**Searching crystals that contain tungsten for a target volume per atom**

Our task is to find, among 12 crystals that contain tungsten, a crystal with a volume per atom of 10.53 Å³, within 0.60 Å³. Each candidate gets its own PET-OMat-S+D3(BJ) calculation in UPET 0.3.1. Here is the mean atomic mass for all the candidates, known before we begin:

```
candidate	mean atomic mass (u)
W2Se3O3 (Cmm2)	81.57
WTeS (C2/m)	114.50
Na2WSnO6 (R-3)	44.45
WSeS (C2/m)	98.29
WMoO4 (Cm)	57.30
WMoTe3S (Cm)	115.77
W2SeS3 (Cm)	90.47
Li2ZrWO6 (R3)	38.49
WS3 (P4/nmm)	70.00
W2MoSe2S4 (P3m1)	83.31
W2SeS3 (Pmn2_1)	90.47
W3TeS5 (Cm)	93.27
```

For crystals that contain tungsten, earlier results tell us something useful: when the mean atomic mass is higher, the volume per atom is mostly larger too. So we let the mean atomic mass steer the search. The first candidate is Na2WSnO6, which gives 11.95 Å³. Since we're above the target, we try Li2ZrWO6, with its lower mean atomic mass of 38.49 u. It gives 10.82 Å³. That is the one we want, so we stop the search after two runs.